Screening crystals of three elements for a given mean nearest-neighbour distance

Which of 10 crystals of three elements has a mean nearest-neighbour distance of 2.6742 Å, within 0.0400 Å? The mean nearest-neighbour distance is calculated with MACE-MPA-0 in MACE, one candidate at a time.

The table below gives the known mean atomic mass of each candidate.

| candidate | structure | mean atomic mass (u) |
|---|---|---|
| LaRhSb | P-62m | 121.2 |
| GdGaGe | P-6m2 | 99.9 |
| TaWN2 | P-3m1 | 98.2 |
| LiTiO2 | I4_1/amd | 21.7 |
| Ga4Sb3As | Amm2 | 89.9 |
| CdSiO3 | R-3c | 37.7 |
| B2PN | R3m | 16.7 |
| VCoP2 | P6_3/mmc | 43.0 |
| CdPb3Te4 | R-3m | 155.6 |
| Ca5Ga2As6 | Pbam | 60.7 |

Earlier work on crystals of three elements shows a trend. A higher mean atomic mass mostly comes with a larger mean nearest-neighbour distance. The next candidate is chosen with this in mind. First comes Ga4Sb3As. Its result is 2.5921 Å. Too low. The next candidate should have a higher mean atomic mass. TaWN2, at 98.2 u, gives 2.1949 Å. The result for TaWN2 moved away from the target. This goes against the rule of thumb. So the mean atomic mass is not all that counts. The search goes on. Since the result is too low, CdPb3Te4 comes next. Its mean atomic mass of 155.6 u is higher. The calculation gives 3.2055 Å. A straight line through the last two results puts the target at a mean atomic mass of about 125.4 u. Of the crystals left, LaRhSb comes nearest, with 121.2 u. It gives 2.9394 Å. By a straight line through the last two results, the target needs a mean atomic mass of about 86.9 u. We pick GdGaGe, whose mean atomic mass of 99.9 u is closest. It gives 2.6901 Å. This meets the target of 2.6742 Å, so the search ends here.